The question is which of 10 crystals that contain lead has a maximum zone-centre phonon frequency without LO shift of 643 cm⁻¹, within 20 cm⁻¹. The maximum zone-centre phonon frequency without LO shift is calculated for one candidate at a time with PBEsol in the unnamed code. For each candidate we already have the bulk modulus from earlier calculations:

| candidate | structure | bulk modulus (GPa) |
|---|---|---|
| HfTiPb2O6 | Fm-3m | 183.56 |
| ZnPbP2 | I-42d | 64.41 |
| Pb6Te2Se3S | P3m1 | 51.30 |
| BePbN2 | I-42d | 143.68 |
| SiGeSnPbO8 | Imm2 | 206.27 |
| LiPbP | P4_2/mmc | 39.12 |
| Ca3PbF8 | Pm-3m | 82.79 |
| PtPbTeSe | P4/mmm | 81.22 |
| Ti2Pb2O5 | P4/mmm | 118.61 |
| SrZrTiPbO6 | Pmm2 | 126.31 |

To choose the next candidate, it helps that for crystals that contain lead a higher bulk modulus has mostly gone with a higher maximum zone-centre phonon frequency without LO shift in earlier results.

1. For the first calculation I took HfTiPb2O6. The result is 826 cm⁻¹.
2. Since the result is too high, I moved to a crystal with a lower bulk modulus, namely BePbN2 (143.68 GPa), which gives 633 cm⁻¹.

With this result the crystal counts as a match for 643 cm⁻¹, and no further candidates need to be checked.